At which biaxial strain in the (100) plane does the in-plane stress of Al2SiO5 (Pnma) reach 8.4 GPa, within 0.9 GPa? SevenNet-0 calculations in SevenNet answer this. Only -3, -1.5, +1.5 and +3 % are available as settings for the runs.

The run at -3 % comes first and returns -9.1 GPa. The current result is too low. Because more stretching needs more tensile stress, the step goes to +1.5 %. It gives 4.2 GPa. A straight line through the last two results points to roughly +2.9 %. We take +3 %, the nearest setting available, and get 8.2 GPa. That meets the target 8.4 GPa within the tolerance. Search complete after three runs.